Calculations with PBE, done in VASP 6.6.1, are used to find the biaxial strain in the (0001) plane at which the maximum atomic spin moment of CrMoC2 (R-3m) comes to 1.830 μB, within a tolerance of 0.004 μB. For reference, the available settings are -2, -1, 0, +1 and +2 %, and no others.

We begin at 0 %, which gives 1.842 μB.

That lies too high. To see how the value responds, a second run follows at +2 %, giving 1.885 μB.

A linear estimate from the last two runs puts the target near −0.6 %. The closest setting that can be used is −1 %, and it gives 1.823 μB.

The search ends without a match. The target of 1.830 μB lies between the results for −1 % and 0 %, two neighbouring settings, but neither is within the tolerance. The closest is −1 %, with 1.823 μB. A straight line between the two results reaches the target at about −0.6 %.